Using LDA in SIESTA 5.4.2, candidates among 15 films that contain gallium are calculated one by one until one has an ionisation energy within 0.100 eV of 6.812 eV. The crystal structures were relaxed beforehand with another method, PBEsol. Earlier calculations give the following values of band gap for the candidates.

```json
[
  {"candidate": "AlGaInN3(010)", "crystal structure": "Cm", "film": "4.9 Å", "band gap (eV)": 0.8},
  {"candidate": "AlGaInSb3(010)", "crystal structure": "Imm2", "film": "8.9 Å", "band gap (eV)": 0.6},
  {"candidate": "AlGaO3(11-20)", "crystal structure": "R3c", "film": "9.8 Å", "band gap (eV)": 2.2},
  {"candidate": "Al4GaSb5(11-20)", "crystal structure": "R3m", "film": "4.4 Å", "band gap (eV)": 1.4},
  {"candidate": "GaAlN2(110)", "crystal structure": "P4/mmm", "film": "10.3 Å", "band gap (eV)": 0.5},
  {"candidate": "Al2Ga2GeO8(001)", "crystal structure": "C2/m", "film": "7.6 Å", "band gap (eV)": 1.2},
  {"candidate": "GaAlP2(11-20)", "crystal structure": "P3m1", "film": "5.8 Å", "band gap (eV)": 1.1},
  {"candidate": "Al2GaIn2As5(010)", "crystal structure": "Cm", "film": "4.1 Å", "band gap (eV)": 1.7},
  {"candidate": "AlGa4As3P2(100)", "crystal structure": "I-4m2", "film": "5.9 Å", "band gap (eV)": 0.2},
  {"candidate": "GaSb(110)", "crystal structure": "zinc blende", "film": "17.3 Å", "band gap (eV)": 0.4},
  {"candidate": "LiGaGe(11-20)", "crystal structure": "P6_3mc", "film": "4.2 Å", "band gap (eV)": 0.2},
  {"candidate": "Ga2O3(100)", "crystal structure": "C2/m", "film": "11.9 Å", "band gap (eV)": 2.1},
  {"candidate": "Cs2Ga2Br3Cl3(110)", "crystal structure": "Fmm2", "film": "15.0 Å", "band gap (eV)": 0.9},
  {"candidate": "GaInO3(0001)", "crystal structure": "R-3", "film": "9.4 Å", "band gap (eV)": 1.9},
  {"candidate": "Ga2AsCl(100)", "crystal structure": "Pmn2_1", "film": "4.0 Å", "band gap (eV)": 1.2}
]
```

Among films that contain gallium, a larger band gap has mostly gone with a higher ionisation energy in earlier results, so the search uses this as a guide. The first candidate is AlGaInN3(010), with an ionisation energy of 5.257 eV. To bring the value up, Al2GaIn2As5(010) is taken next, since its band gap is larger (1.7 eV). The result is 5.426 eV. That is too low, so a crystal with a larger band gap comes next: AlGaO3(11-20), with a band gap of 2.2 eV. It gives 7.359 eV. Drawing a straight line through the last two results gives a band gap of about 2.1 eV for the target. Next, then, is Ga2O3(100) (2.1 eV), with 7.354 eV. Above the target: a smaller band gap is needed, and GaInO3(0001), at 1.9 eV, gives 6.759 eV. Here the crystal meets the target of 6.812 eV, and no further candidates need checking.